WMo3TeS7 (P3m1): finding the biaxial strain in the (0001) plane that gives a chosen in-plane stress

At what biaxial strain in the (0001) plane does the in-plane stress of WMo3TeS7 (P3m1) reach 5.51 GPa, within 0.60 GPa? Calculations with MACE-MPA-0+D3(BJ) in MACE answer this question. The settings open to calculation are -2, -1, +1 and +2 %.

The search starts at -2 %, where the value is -6.88 GPa. The value so far is too low. It is known that more stretching needs more tensile stress. The next setting is therefore +1 %, on the side this points to. It gives 2.90 GPa.

A linear estimate from the last two runs puts the target near +1.8 %. We run at +2 %, the closest available setting, and obtain 5.44 GPa. This value is close enough to the target of 5.51 GPa. No further run is needed.